Among 10 bromine-doped crystals that contain sulfur, we look for a change in volume per atom of 2.82 % within 0.05 %, computing each candidate with PBE in GPAW.

For each candidate, the distance to the site's neighbours is known from earlier calculations. The table lists these values.

```
candidate  crystal structure                      defect  mean distance to neighbours (Å)
Hf2S                P6_3/mmc  Br-doped, cell of 24 atoms                            2.758
Al2CS                    R3m  Br-doped, cell of 28 atoms                            2.623
Hf2CS                   R-3m  Br-doped, cell of 28 atoms                            2.807
HfSnS4                  Imma  Br-doped, cell of 24 atoms                            2.918
Zn3CdS4                 P3m1  Br-doped, cell of 32 atoms                            2.764
ZnCd3S4                P-43m  Br-doped, cell of 32 atoms                            2.851
AlCuS2                 I-42d  Br-doped, cell of 32 atoms                            2.989
SiGeSe2S2                 C2  Br-doped, cell of 36 atoms                            2.631
CdS                 wurtzite  Br-doped, cell of 36 atoms                            2.894
LiGaS2                 I-42d  Br-doped, cell of 32 atoms                            2.623
```

Among bromine-doped crystals that contain sulfur, a larger distance to the site's neighbours mostly goes with a larger change in volume per atom, according to earlier results. We use this to pick the next candidate.

The first candidate is Br-doped SiGeSe2S2, and its change in volume per atom comes out as 2.41 %. To raise the result, we pick Br-doped Hf2S, whose distance to the site's neighbours is larger at 2.758 Å. The calculation gives 1.06 %. The result for Br-doped Hf2S moves away from the target, against the rule of thumb. The distance to the site's neighbours is not all that counts. We continue the search. To raise the result, we pick Br-doped HfSnS4, whose distance to the site's neighbours is larger at 2.918 Å. The calculation gives 2.78 %. That is within the tolerance, so the search has found its crystal.